### Looking among crystals of space group C2 for one with the wanted formation energy

The question here is which of 11 crystals of space group C2 has a formation energy of -0.457 eV/atom, within 0.100 eV/atom. The formation energy is calculated with PBEsol in VASP 6.6.1, one candidate at a time. Earlier calculations give the volume per atom for every candidate, as follows:

```
candidate       volume per atom (Å³)
Al2BBiO6                      11.976
ZnGe3O7                       11.121
Al2GaIn4B3Sb10                27.203
Al4GaSb2AsP2                  24.150
Cd2Ge2BiAs2P                  26.225
Mg3ZnSi4O12                   10.940
In2Au2Te3O3                   21.342
Lu2NbVO8                      11.531
ZnAl4CdSe8                    24.425
VZnAs                         14.099
Ni4WMo3S16                    15.774
```

Earlier results for crystals of space group C2 show that those with a larger volume per atom mostly have a higher formation energy, so I used that to guide the choice.

The first candidate was Lu2NbVO8, with a formation energy of -3.138 eV/atom. Since the result is below the target, I moved to a larger volume per atom and took Cd2Ge2BiAs2P (26.225 Å³), which gave 0.019 eV/atom. Drawing a straight line through the last two results, the target should lie near a volume per atom of 24.009 Å³. The closest remaining candidate is Al4GaSb2AsP2 (24.150 Å³), which gave -0.282 eV/atom. The result lies above the target. The next candidate was In2Au2Te3O3, with a smaller volume per atom of 21.342 Å³, and it gave -0.493 eV/atom. Since that is close enough to -0.457 eV/atom, this crystal is the one the search was meant to find, and the search ends after four runs.